# Searching point defects in crystals that contain titanium for a chosen substitution energy

We searched 10 point defects in crystals that contain titanium for one with a substitution energy of 0.9 eV, within 0.2 eV, computing the substitution energy of each candidate in turn with PBEsol in VASP.

The change in volume per atom of every candidate is available from earlier calculations and is collected here.

| candidate | crystal structure | defect | change in volume (%) |
|---|---|---|---|
| Ti2TaWN4 | P3m1 | O-doped, cell of 32 atoms | 0.2 |
| Ti2CoAuGe2 | Pmn2_1 | Ag-doped, cell of 24 atoms | -0.1 |
| Ti2InN | P6_3/mmc | O-doped, cell of 32 atoms | -0.1 |
| Ti2Ag | I4/mmm | Zn-doped, cell of 27 atoms | -0.6 |
| ZrTiMoSi6 | P2 | Na-doped, cell of 36 atoms | 0.0 |
| TiPt3 | Cu3Au type | Zn-doped, cell of 32 atoms | -0.2 |
| ZrTi4N5 | I4/m | P-doped, cell of 30 atoms | 3.9 |
| TiNiSi2 | P4/mmm | Ta-doped, cell of 32 atoms | 0.8 |
| TiTaNb2C2 | P3m1 | V-doped, cell of 24 atoms | -1.3 |
| HfTi3C2N2 | P4/mmm | Sn-doped, cell of 32 atoms | 2.0 |

Among point defects in crystals that contain titanium, a larger change in volume per atom has mostly gone with a higher substitution energy in earlier results, and this guides which candidate to try. The search began with O-doped Ti2TaWN4, with a result of -0.6 eV. The value is below the target, and the next candidate therefore has a larger change in volume per atom. For Ta-doped TiNiSi2, with 0.8 %, the result is 0.9 eV. That is close enough to the target, 0.9 eV, and the search ends with this crystal after two runs.